# Searching crystals that contain magnesium for a given formation energy

There are 10 crystals that contain magnesium to choose from. We look for one with a formation energy of -2.668 eV/atom, within 0.060 eV/atom, calculating one candidate at a time with r2SCAN+rVV10 in the unnamed code. We know the mean atomic mass of all candidates beforehand. It is given in the table.

<table>
<tr><th>candidate</th><th>mean atomic mass (u)</th></tr>
<tr><td>MgZn4S5 (I-4m2)</td><td>45</td></tr>
<tr><td>MgZnO2 (P-4m2)</td><td>30</td></tr>
<tr><td>Mg3ZnO4 (Cmmm)</td><td>25</td></tr>
<tr><td>MgCdPb2O4 (I4mm)</td><td>77</td></tr>
<tr><td>Mg4Bi2O (I4/mmm)</td><td>76</td></tr>
<tr><td>MgO (rock salt)</td><td>20</td></tr>
<tr><td>MgMn2O8 (P-3m1)</td><td>24</td></tr>
<tr><td>MgPbO3 (R3c)</td><td>56</td></tr>
<tr><td>Mg4Zn2CdO7 (C2/m)</td><td>32</td></tr>
<tr><td>MgZrGe2O5 (P3m1)</td><td>38</td></tr>
</table>

In earlier results for crystals that contain magnesium, the mean atomic mass and the formation energy mostly rise together, so a higher mean atomic mass points to a higher formation energy. This rule informs the choice. We begin with MgO, which gives -3.025 eV/atom. The value lies below the target. A higher mean atomic mass is called for, and Mg4Zn2CdO7, at 32 u, gives -2.321 eV/atom. A straight line through the last two results puts the target at a mean atomic mass of about 26 u. Among the remaining candidates, Mg3ZnO4 comes nearest with 25 u, and it gives -2.667 eV/atom. With this result the target is met within the tolerance. This crystal is the answer, and the search took three runs.